# Finding the biaxial strain in its plane that gives GaSe (single layer) the electron affinity we want

The question was at which biaxial strain in its plane the electron affinity of GaSe (single layer) reaches 4.034 eV, within 0.020 eV. I answered it with PBEsol calculations in VASP 6.6.1. Keep in mind that the calculations can only be done at 0, +0.75, +1.5 and +2.25 %.

First I tried 0 % and got 3.745 eV.

After the first result came back too low at an end of the range, the search could only go one way. +1.5 % was next in line and returned 4.023 eV. This lands close enough to the target of 4.034 eV, and the search ended after two runs.